### Finding the biaxial strain in the (010) plane that gives Pt3IrSi2Ge2 (Pm) a chosen volume per atom

PET-MAD-S 1.6 calculations in UPET 0.3.1 are used to find the biaxial strain in the (010) plane at which the volume per atom of Pt3IrSi2Ge2 (Pm) equals 15.35 Å³ to within 0.03 Å³. Runs are available at -1.5, 0, +1.5 and +3 % and at no other settings.

The first run, at 0 %, gives 15.54 Å³.

The value obtained so far is too high. Since stretching a crystal usually gives it more volume, the next run uses −1.5 %, which gives 15.34 Å³. With this result inside the tolerance, we stop after two runs.